# A search over share of In replaced by Ga for a target volume per atom of LaIn6 (P4/nbm)

Using PBEsol in VASP 6.6.1, we look for the share of In replaced by Ga at which the volume per atom of LaIn6 (P4/nbm) comes to 20.22 Å³, with a tolerance of 0.20 Å³. The calculations are possible at 0, 25, 66.7, 91.7 and 100 % and at no other setting.

The search starts at 66.7 %, where the result is 21.93 Å³.

The value lies above the target. Since a single run does not tell us the direction, we try 91.7 % next and obtain 20.12 Å³. With 20.12 Å³ at 91.7 %, the search reaches its target. It needs two runs.